Biaxial strain in the (0001) plane needed for a chosen mean nearest-neighbour distance in Ga6AsN5 (P31m)

We look for the biaxial strain in the (0001) plane at which Ga6AsN5 (P31m) has a mean nearest-neighbour distance of 2.008 Å. A deviation of up to 0.001 Å is accepted. Each run is a MACE-MPA-0+D3(BJ) calculation with MACE. Runs are only possible at -1.2, 0, +1.2 and +2.4 %.

At -1.2 %, the first calculation gives 1.990 Å.

The search stands at a value that is too low. It is known that stretching a crystal usually moves its atoms apart. Following that, the next setting is +1.2 %. It gives 2.007 Å.

That is close enough to 2.008 Å. We stop after two runs.